## Searching crystals of space group Pmm2 for a chosen effective electron mass

We search 9 crystals of space group Pmm2 for one with an effective electron mass of 0.85 mₑ, within 0.01 mₑ. One candidate at a time is calculated with PBE in the unnamed code.

Each candidate's band gap is known from earlier calculations. The values are:

| candidate | band gap (eV) |
|---|---|
| Y2Sc3Al3N8 | 0.55 |
| KLaZr2O6 | 3.30 |
| Zr2HfSnO8 | 2.44 |
| AlIn3As2P2 | 0.37 |
| Y2Sc3In3N8 | 1.05 |
| Zr2HfSiO8 | 1.64 |
| Zr2HfGeO8 | 1.01 |
| Ba2GaPO6 | 0.31 |
| Mg2CdHgSe4 | 0.93 |

Among crystals of space group Pmm2, a larger band gap mostly goes with a larger effective electron mass, as earlier results show. We use this to choose among the candidates. Starting with Y2Sc3Al3N8, we obtain 0.34 mₑ. The value is short of the target, so a crystal with a larger band gap comes next. For Zr2HfSnO8, with 2.44 eV, the result is 0.46 mₑ. To raise the result, we choose a larger band gap. The candidate KLaZr2O6 (3.30 eV) gives 0.85 mₑ. The result lies within the tolerance around the target, which makes this crystal the answer to the search.